Finding the biaxial strain in the (001) plane that gives MgZnSn4O10 (Amm2) a chosen strain normal to the plane

The aim is to find the biaxial strain in the (001) plane at which MgZnSn4O10 (Amm2) has a strain normal to the plane of -0.645 %, within 0.100 %. Each run is a rigid-ion Morse calculation in LAMMPS. The search is limited to the settings -2, -1, +1 and +2 %, since runs are possible there and nowhere else.

The search starts at -1 %. The result is 0.739 %.

The current result is too high, and a crystal that is stretched in a plane usually gets thinner across it. The search therefore continues with +1 %, which gives -0.696 %. This is within the tolerance, and the search ends after two runs.